## Crystals of space group C2/m screened for Debye temperature

Among 11 crystals of space group C2/m, I searched for one with a Debye temperature of 184.6 K, within 20.0 K. The calculations used PET-OMAD-S in UPET, one candidate per run. Earlier calculations give the mean nearest-neighbour distance of each candidate. Here they are:

| candidate | mean nearest-neighbour distance (Å) |
|---|---|
| In2PdPt | 2.78 |
| Hf6C5 | 2.23 |
| ZrMo5N6 | 2.15 |
| WMo3N4 | 2.15 |
| HfTa2W2C5 | 2.18 |
| Li2HF | 1.99 |
| Ti4Mo3N7 | 2.08 |
| Au3Pd2Ir | 2.77 |
| GeSn3Se2S6 | 2.52 |
| Ta10NbV | 2.77 |
| TiO2 | 1.85 |

The choice was guided by earlier results for crystals of space group C2/m. In those, a larger mean nearest-neighbour distance mostly came with a lower Debye temperature.

I started with HfTa2W2C5, which gives 484.4 K.

That is too high. So the next candidate has a larger mean nearest-neighbour distance: GeSn3Se2S6, at 2.52 Å. It gives 276.4 K.

The value is too high. Next came Au3Pd2Ir, with a larger mean nearest-neighbour distance of 2.77 Å. That gives 235.0 K.

Too high, so I picked In2PdPt, whose mean nearest-neighbour distance is larger at 2.78 Å. Its result is 189.9 K.

This is the one. The search among the crystals stops here.